Aim: among 12 crystals that contain bismuth, find one with an effective hole mass of 0.19 mₑ, within 0.02 mₑ. Candidates are calculated one by one with rev-vdW-DF2 in VASP. The minimum direct gap of every candidate is known from earlier calculations and listed below.

| candidate | structure | minimum direct gap (eV) |
|---|---|---|
| Bi2O3 | Fd-3m | 2.464 |
| ScGeBi3Te7 | P3m1 | 0.680 |
| BiSbS2I2 | Pmn2_1 | 1.611 |
| BiTeCl | P6_3mc | 1.165 |
| Bi6Te3Se4S2 | P-1 | 0.691 |
| BiSbTe2S | Cm | 0.530 |
| PbBi2Se4 | R-3m | 0.299 |
| Sc2BiSbTe6 | Pm | 0.665 |
| NbSn2BiO6 | R3 | 2.509 |
| Ba2Bi2Se5 | P-3m1 | 0.449 |
| GeBi3SbTe7 | P3m1 | 0.317 |
| SnBi4Te7 | P-3m1 | 0.306 |

Among crystals that contain bismuth, those whose minimum direct gap is larger have mostly shown a larger effective hole mass in earlier results. The search uses this as a guide.

First candidate: Sc2BiSbTe6, with an effective hole mass of 0.45 mₑ. This is too high. The next candidate should have a smaller minimum direct gap. Ba2Bi2Se5, at 0.449 eV, gives 0.52 mₑ. Against the rule of thumb, Ba2Bi2Se5 lands further from the target. The minimum direct gap alone does not decide the result, and the search continues. To come down, the next choice is PbBi2Se4, whose minimum direct gap of 0.299 eV is smaller. It gives 0.18 mₑ. This crystal is the one the search was looking for.